To find a maximum zone-centre phonon frequency without LO shift of 764.60 cm⁻¹ within 20.00 cm⁻¹ among 14 crystals that contain zirconium, we calculated the candidates one at a time with PET-OMat-S in UPET 0.3.1. Earlier calculations have already provided the volume per atom for all candidates. They are:

```
candidate           volume per atom (Å³)
ZrHfV2O8 (C222)                     12.9
ZrOs (CsCl type)                    17.7
Zr2CuAgSi4 (P-4m2)                  16.3
ZrTaC (P3m1)                        15.5
ZrHfV4N6 (C2/m)                     10.0
ZrTa3C4 (C2/m)                      11.6
ZrTaCN (P4/mmm)                     11.7
SrZrBi2 (R-3m)                      32.5
Zr3Ta3C4 (P3m1)                     14.6
ZrHfMo4N6 (P3m1)                    10.7
ZrInFeAu (P4mm)                     18.7
Zr2HfNbSi4 (Pm)                     17.0
Zr2MnAl (Heusler)                   17.9
Zr3Hf3N4 (Cm)                       14.3
```

For crystals that contain zirconium, earlier results point to a rule: a larger volume per atom usually means a lower maximum zone-centre phonon frequency without LO shift. That guides the choice of candidates. Starting with Zr3Hf3N4, we get 507.05 cm⁻¹. Too low. We move to a smaller volume per atom and try ZrHfMo4N6 (10.7 Å³), which gives 775.62 cm⁻¹. So this is the crystal we were looking for.